The task: find, among 12 crystals of space group Amm2 that contain oxygen, a crystal whose band gap equals 3.203 eV to within 0.100 eV. PBEsol calculations in Quantum ESPRESSO handle one candidate at a time. The table below lists the formation energy for each candidate, taken from earlier calculations.

| candidate | formation energy (eV/atom) |
|---|---|
| HfTiPb2O6 | -2.493 |
| CaHf2PbO6 | -3.023 |
| WMoO5 | -2.061 |
| MgCd3O4 | -1.381 |
| TaW2O8 | -2.415 |
| NbAlPb2O6 | -2.205 |
| MgSiAs2O8 | -1.706 |
| HfTiSn2O6 | -2.460 |
| SrCaLi4Nb4O14 | -2.768 |
| Sr2ZrTiO6 | -3.297 |
| HfTiGe2O6 | -2.357 |
| IrMoO5 | -1.359 |

Among crystals of space group Amm2 that contain oxygen, a higher formation energy mostly goes with a smaller band gap, according to earlier results. This guides our choice of candidates.

The first candidate is WMoO5, and its band gap comes out as 0.000 eV. The result falls short of the target. Next comes CaHf2PbO6, whose formation energy is lower at -3.023 eV/atom, and it yields 3.197 eV. With this the target 3.203 eV is reached, and this crystal is our answer. The search uses two runs.